Search among crystals of space group P2_1/m for a given density

The question is which of 11 crystals of space group P2_1/m has a density of 10.45 g/cm³, within 0.10 g/cm³. I calculate the density with PBEsol in VASP 6.6.1, one candidate at a time. The mean atomic mass is already known for every candidate and is listed below.

```
candidate  mean atomic mass (u)
LaTlTe2                   149.6
Ga                         69.7
Ge                         72.6
ZrSe3                      82.0
CaSb2                      94.5
TiS3                       36.0
SrO                        51.8
Sb                        121.8
TiO2                       26.6
WS2                        82.7
Bi                        209.0
```

Among crystals of space group P2_1/m, a higher mean atomic mass has mostly gone with a higher density in earlier results, so I chose the next candidate on that basis.

The first candidate is Ga, with a density of 6.43 g/cm³. Since the result is below the target, I picked a crystal with a higher mean atomic mass: LaTlTe2, at 149.6 u. It gives 7.19 g/cm³. Below the target, so next comes Bi, whose mean atomic mass is higher at 209.0 u. It gives 10.39 g/cm³. That matches the target of 10.45 g/cm³, and the search ends after three runs.